A value of the share of Se replaced by P is sought for which Se (P3_221) has a lattice parameter c of 5.12 Å, within 0.01 Å. The lattice parameter c is calculated with LDA using CP2K 2026.2. No settings other than 0, 3.7, 5.56 and 11.11 % are available for runs.

A first calculation is made at 3.7 %, with the result 5.02 Å. As the result is too low and a single run does not indicate the direction, a second calculation is performed at 5.56 %, yielding 5.01 Å.

Since the last step increased the distance to the target, the search is turned to 0 %, where 5.12 Å is obtained. The target of 5.12 Å is thus reached within the tolerance, and the search ends here.